A crystal with a minimum direct gap of 3.6 eV within 0.1 eV is sought among 11 crystals that contain aluminium. The calculations, performed one candidate at a time, employ PBE+D4 in VASP. The crystal structures entering these calculations had been optimized with PBEsol. The mean atomic mass of each candidate, already known, is listed below.

```
candidate  structure  mean atomic mass (u)
LuAlO3      P6_3/mmc                 49.99
Al3GaP4        P-43m                 34.32
MgAl4HgO8      F-43m                 32.92
MgAlInO4         R3m                 32.87
AlBiO3      P6_3/mmc                 56.79
Al2GaInO6         Cm                 33.45
Al2O3           C2/m                 20.39
AlN        rock salt                 20.49
AlBBiAs          R3m                 80.42
GaAl3N4           Pm                 25.84
BaAl2Te4        I422                100.24
```

Earlier results for crystals that contain aluminium show that those with a higher mean atomic mass mostly have a smaller minimum direct gap. This tendency guides the choice of candidates. We begin with MgAlInO4, for which the minimum direct gap comes out as 2.9 eV. The result being too low, the search proceeds to AlN, whose mean atomic mass of 20.49 u is lower. It returns 5.6 eV. This result is too high, so a crystal with a higher mean atomic mass is chosen next: GaAl3N4, with a mean atomic mass of 25.84 u. It gives 3.6 eV. With this result, the desired crystal has been found after three runs in total.